Target: a volume per atom of 14.923 Å³ within 0.030 Å³ for Pt (fcc). Variable: pressure. Calculations: PBEsol, GPAW 26.7.0. Restriction: the setting is limited to 0, 3, 6 and 12 GPa.

First run, at 0 GPa: 15.061 Å³. The value so far is too high. Since pressure lowers the volume per atom, the next setting is 3 GPa, on the side this indicates. It gives 14.906 Å³.

That meets the target: 3 GPa, with 14.906 Å³, after two runs. Exact value 14.923 Å³: at about 2.67 GPa, by interpolation between runs.